Value of the pressure for a chosen Fermi velocity in NbB2 (P6/mmm)

The Fermi velocity of NbB2 (P6/mmm) should reach 8.29 ×10⁵ m/s, within 0.01 ×10⁵ m/s. The pressure needed for this is found from PBEsol calculations in VASP. Calculations are available only at the following settings: 0, 2, 4, 6 and 8 GPa.

The run at 8 GPa comes first and gives 8.51 ×10⁵ m/s. A value that is too high at an extreme setting leaves one direction open. The search moves to 6 GPa, which gives 8.46 ×10⁵ m/s.

Drawing a straight line through the last two results puts the target near −0.8 GPa. At 0 GPa, the nearest setting, the value is 8.29 ×10⁵ m/s. The result meets the target of 8.29 ×10⁵ m/s within the tolerance, so no further run is needed. The search took three runs.